For TaB2 (P6/mmm), the Debye temperature is to reach 605.88 K, within 7.00 K. The share of Ta replaced by W needed for this is found with MACE-MPA-0 calculations in MACE 0.3.16. Runs are available only at 0, 33.3, 66.7 and 100 %.

A first run is made at 100 %. The result is 527.81 K. Too low a result at the end of the range leaves only one direction open. The first run gave such a result. The next run therefore uses 33.3 %. It yields 610.44 K. This lies close enough to the target of 605.88 K. The search stops after two runs.